### Finding the shear strain between [001] and [110] that gives CdTe (zinc blende) the mean nearest-neighbour distance we want

Suppose we want the mean nearest-neighbour distance of CdTe (zinc blende) to be 2.833 Å, give or take 0.001 Å. What shear strain between [001] and [110] is needed? Calculations with HSE06, using VASP, will tell us. Only the following settings are available for the runs: 0, +1.5, +3 and +4.5 %.

We begin at +1.5 %, which gives 2.837 Å. Too high, then. One run alone does not show the direction, so we also run at +4.5 %, which gives 2.829 Å. The last two runs define a straight line, which crosses the target near +3.0 %. The closest setting on offer is +3 %. It gives 2.833 Å. This lies within the tolerance, so the search is finished after three runs.